We looked for the pressure at which the shortest interatomic distance of HfGe2 (fluorite) comes to 2.584 Å, give or take 0.010 Å. All runs were done with PBEsol in the unnamed plane-wave code. Keep in mind that results exist only at -2, -1, 0, 0.9, 1.8, 2.1, 4.2, 4.5, 9, 15, 18, 22.5, 30, 45 and 60 GPa.

A first calculation at 0 GPa comes out at 2.753 Å. So far the result is too high. We know that pressure usually brings the atoms closer together, so the search moves to 9 GPa. That run gives 2.673 Å. The last two points, joined by a straight line, hit the target at about 19.01 GPa. At 18 GPa, the nearest setting on offer, the result is 2.615 Å. A linear estimate from the last two runs points to about 22.81 GPa. We use 22.5 GPa, the closest setting available, and get 2.591 Å. It is within the tolerance, so the search is done after four runs.